Among 14 crystals that contain bismuth, a crystal with a volume per atom of 10.8 Å³, to within 0.7 Å³, was sought. Candidates were calculated one after another with LDA, using ABINIT 10.8.3.

The mean atomic mass of each candidate was already known and is listed in the following table.

```
candidate,structure,mean atomic mass (u)
Sr6BiSbN2,Fm-3m,88.4
BaAgBi,P6_3/mmc,151.4
Sr2CaBi2,P-3m1,126.7
MgNiBi,half-Heusler,97.3
ScNiBi,half-Heusler,104.2
GaIn2BiO6,R3,60.4
BiAsO4,I4_1/a,58.0
NbFeBi,half-Heusler,119.2
ZrCoBi,half-Heusler,119.7
AlBiO3,R3c,56.8
CaAuBi,half-Heusler,148.7
LiMgBi,half-Heusler,80.1
LiCdBi,half-Heusler,109.4
NaLi2Bi,Heusler,61.5
```

In earlier results for crystals that contain bismuth, crystals whose mean atomic mass was higher mostly also had a larger volume per atom. Candidates were chosen with this in mind.

ScNiBi was calculated first, and its volume per atom was found to be 18.9 Å³. To lower the result, a candidate with a lower mean atomic mass was selected, namely NaLi2Bi (61.5 u). It gave 19.7 Å³. Contrary to the rule of thumb, the calculation for NaLi2Bi led away from the target. The mean atomic mass was therefore not a complete guide. Being too high, the result led to the choice of AlBiO3, a crystal with a lower mean atomic mass of 56.8 u, which yielded 10.6 Å³. This result identified the crystal that had been sought, after three runs.